**In-plane stress of WTeSe (Cm) as a function of biaxial strain in the (001) plane**

The target is an in-plane stress of -0.97 GPa for WTeSe (Cm), with a tolerance of 0.20 GPa. The setting varied is biaxial strain in the (001) plane, and each point is calculated with rVV10 in the unnamed plane-wave code. Only -1.6, -0.8, +0.8 and +1.6 % can be used as settings for the runs.

A first calculation at +1.6 % returns 1.45 GPa.

The current value is too high. It is known that more stretching needs more tensile stress. Accordingly, -0.8 % comes next and yields -0.89 GPa.

This is within the tolerance, so the search ends after two runs.